# Among crystals of four elements, one with the right formation energy

The search covers 10 crystals of four elements, looking for one with a formation energy of -0.931 eV/atom, within 0.060 eV/atom. Each candidate is calculated separately with r2SCAN in the unnamed code.

Earlier calculations give the volume per atom of each candidate, as listed below.

| candidate | structure | volume per atom (Å³) |
|---|---|---|
| Zn2GaIn3O8 | R-3m | 12.105 |
| YScInN3 | Imm2 | 12.917 |
| YSc2In3N6 | I4mm | 12.595 |
| NaSrIn3P4 | P-43m | 27.694 |
| NbPb2BiO6 | P4/mmm | 15.192 |
| Zr3HfSi3Ge | Pm | 17.752 |
| La4C4SO3 | Cm | 19.223 |
| CoNiRuGe6 | P3m1 | 15.552 |
| ThLa2Cd3Ir3 | Amm2 | 22.861 |
| In6SbAsP4 | C222 | 27.636 |

Among crystals of four elements, a larger volume per atom has mostly gone with a higher formation energy in earlier results, and the search uses this to pick candidates.

The first candidate is In6SbAsP4, with a formation energy of -0.330 eV/atom. The result lies above the target. We move to a crystal with a smaller volume per atom, ThLa2Cd3Ir3 (22.861 Å³), and get -0.626 eV/atom. If the last two results are joined by a straight line, the target falls at a volume per atom of roughly 17.941 Å³. Of the remaining crystals, Zr3HfSi3Ge (17.752 Å³) is nearest, and it yields -0.921 eV/atom. This is the crystal the search was looking for, found after three runs.